The aim is to find the biaxial strain in the (0001) plane at which the strain normal to the plane of Y2CoAgBi2 (R3m) equals 0.99 %, within a tolerance of 0.20 %. The calculations use MACE-MPA-0 in MACE. The set of settings at which calculations were possible is limited to -2, -1, +1 and +2 %.

A first run is made at +2 %, giving -1.81 %. The search has so far produced a value that is too low. As a crystal that is stretched in a plane usually gets thinner across it, the next run is made at +1 %, which returns -0.87 %. A straight line through the preceding two runs meets the target at approximately -1.0 %. Since -1 % is the nearest setting available, the calculation is made there, giving 0.89 %. This lies within the tolerance around the target of 0.99 %, and the search ends after three runs.